**Choosing the share of Cu replaced by Co for a target density of states near the Fermi level in Cu (fcc)**

We want to know at what share of Cu replaced by Co the density of states near the Fermi level of Cu (fcc) comes to 0.36 states/eV per atom, give or take 0.04 states/eV per atom. To find out, we run TPSS in VASP 6.6.1. Structure relaxation was done beforehand, using PBE. The settings we are able to run are 0, 50, 75 and 100 %, and no others.

The first run, at 100 %, gives 1.06 states/eV per atom.

The first run used the setting at one end of the range, and its result was already too high. That leaves only the settings on one side, so the next run uses 75 %, which gives 0.99 states/eV per atom.

The direction was right but the step was too small. Going on to 50 %, we get 0.87 states/eV per atom.

The last step went the right way but not far enough, so we go further, to 0 %. That gives 0.33 states/eV per atom.

That is close enough to 0.36 states/eV per atom, and the search ends after four runs.

Between the runs, an interpolation puts exactly 0.36 states/eV per atom at roughly 2.8 %.

All runs from this page are collected below, in the order in which they were done.

```
share replaced (%)  DOS within 0.4 eV of the Fermi level (states/eV per atom)
100                                                                      1.06
75                                                                       0.99
50                                                                       0.87
0                                                                        0.33
```